**A survey of crystals of space group P3m1 that contain selenium in search of a wanted density**

The question here is which of 12 crystals of space group P3m1 that contain selenium has a density of 5.271 g/cm³, within 0.100 g/cm³. The density is calculated with PBE in VASP 6.6.1, one candidate at a time. The candidates and their known mean atomic mass are these:

\begin{tabular}{lr}
\hline
candidate & mean atomic mass (u) \\
\hline
Ga2SnSe & 84 \\
NbSnSe4 & 88 \\
Cd4SeS3 & 78 \\
HfTeSe5 & 100 \\
Ga3As4Se & 73 \\
Tl2Se & 163 \\
ZnBe3Se4 & 51 \\
Cd3TeSe2 & 104 \\
Cd4Se3 & 98 \\
Si2Sb5Se & 93 \\
PdPtSe2 & 115 \\
Mg4Se & 35 \\
\hline
\end{tabular}

The choice is guided by a trend seen in earlier results for crystals of space group P3m1 that contain selenium: a higher mean atomic mass mostly comes with a higher density.

1. We begin with Ga3As4Se, which gives 4.765 g/cm³.
2. The value lies below the target, so the next candidate should have a higher mean atomic mass. We choose Ga2SnSe (84 u) and obtain 4.863 g/cm³.
3. Following a straight line through the previous two results leads to a mean atomic mass of about 130 u, so the next candidate is PdPtSe2, at 115 u. It gives 8.532 g/cm³.
4. The last two results, taken along a straight line, point to a mean atomic mass of about 87 u. Among those left, NbSnSe4 with 88 u is nearest, and it gives 5.314 g/cm³.

This crystal is the one we were looking for, found after four runs.